This section looks at the volume per atom of CdSe (wurtzite). We look for the biaxial strain in the (0001) plane where it equals 27.851 Å³, within 0.020 Å³. All runs use PBEsol in GPAW. The runs are limited to -1.5, -1, -0.5 and 0 %.

We begin with a run at 0 %. It gives 28.016 Å³.

The value so far is too high. We know that stretching a crystal usually gives it more volume. So the next run used -1 %. It gave 27.708 Å³.

We draw a straight line through the last two results. It meets the target at about -0.54 %. So we run at -0.5 %, the closest available setting, and get 27.863 Å³.

This meets the target. The setting is -0.5 %, and the value is 27.863 Å³. The search took three runs.